We run UPET with PET-MAD-S 1.6 on WMoSi2Ge2 (C2/m) and change the thickness of a film with (100) faces until the mean nearest-neighbour distance lands on 2.578 Å, within 0.003 Å. Here the calculations cover 4, 8.1, 12.1 and 16.2 Å and no other settings.

Our first try is at 8.1 Å, and it comes out at 2.558 Å.
We need a higher value but can't tell the direction from one run, so we check 16.2 Å. It gives 2.588 Å.
Now the target sits between the results at 8.1 Å and 16.2 Å, so we run 12.1 Å, which lies between them, and get 2.580 Å.
We now hit 2.578 Å within the tolerance, which finishes the search after three runs.